### FeNi3 (Cu3Au type): setting the minimum optical phonon frequency by pressure

Goal: find the pressure at which FeNi3 (Cu3Au type) has a minimum optical phonon frequency of 205.42 cm⁻¹ within 0.80 cm⁻¹, using MACE-MPA-0 calculations in MACE. Sampling is restricted to 0, 2.5, 5 and 7.5 GPa, with nothing in between.

At 0 GPa, the first run gives 194.78 cm⁻¹. With the first run at a limit of the range and its value too low, the remaining choices all lie on one side. The run at 2.5 GPa yields 200.01 cm⁻¹. By a linear estimate, the target lies at about 5.1 GPa. Running at the nearest setting, 5 GPa, yields 205.12 cm⁻¹. The target of 205.42 cm⁻¹ is met within the tolerance, and the search is complete after three runs.